Calculations with r2SCAN (VASP) are used to find the strain along [100] under uniaxial stress that brings the volume per atom of Zr2Ru3MoSi3 (Amm2) to 15.16 Å³, within 0.01 Å³. Calculations are available only at the following settings: -2, -1, 0, +1 and +2 %.

The first setting, 0 %, yields 15.20 Å³.

The current value is too high. Since stretching a crystal usually gives it more volume, the next run uses -1 % and gives 15.16 Å³. The target of 15.16 Å³ is thus reached within tolerance after two runs.